### Finding the strain along [001] under uniaxial stress that sets the volume per atom of Ti2Al5Ag (P2)

The task is to find the strain along [001] under uniaxial stress at which Ti2Al5Ag (P2) has a volume per atom of 16.257 Å³, within 0.010 Å³. Each trial is a PBEsol calculation in VASP 6.6.1. We are restricted to the settings -2, -1, 0, +1 and +2 %, since runs are possible at these and at no others.

We begin at 0 % and obtain 16.122 Å³. As the current value is too low and stretching a crystal usually gives it more volume, the search moves to +2 %. This gives 16.251 Å³. This lies within the tolerance, so we are finished after two runs.